## Search for a target shear modulus among crystals that contain gallium

Which of 11 crystals that contain gallium has a shear modulus of 42.75 GPa, within 2.00 GPa? To answer this, the shear modulus is computed for each candidate in turn, with PET-OMat-S in UPET. The candidates and their mean nearest-neighbour distances, taken from earlier calculations, are as follows.

| candidate | structure | mean nearest-neighbour distance (Å) |
|---|---|---|
| Ga5AsP4 | R3m | 2.39 |
| SrAlGaSe4 | P4/nbm | 2.55 |
| ScAl2Ga2N5 | C2/m | 2.06 |
| YAlGa2N4 | Pm | 1.96 |
| Al2GaIn3Sb3As3 | P31m | 2.65 |
| Ga5As4N | Imm2 | 2.29 |
| AlGaIn4N6 | P3m1 | 2.05 |
| AlGaAg2Te4 | Pc | 2.70 |
| Mn2GaAgSe4 | I-42m | 2.51 |
| Ga2B2Sb3P | Fmm2 | 2.25 |
| Al2GaInSb2As2 | Pm | 2.58 |

Among crystals that contain gallium, earlier calculations indicate that those with a larger mean nearest-neighbour distance generally have a lower shear modulus, and the selection was made on this basis. For the first candidate, Al2GaIn3Sb3As3, the shear modulus comes out as 21.75 GPa. The result lies below the target, so Mn2GaAgSe4, whose mean nearest-neighbour distance is smaller at 2.51 Å, is calculated next. It yields 15.65 GPa. The calculation for Mn2GaAgSe4 moved the result away from the target, in contradiction to the rule of thumb. The mean nearest-neighbour distance alone does not decide the outcome, and further candidates are calculated. To raise the result, a candidate with a smaller mean nearest-neighbour distance is selected: Ga5As4N (2.29 Å), giving 42.00 GPa. As the result lies within the tolerance, the search ended with this crystal.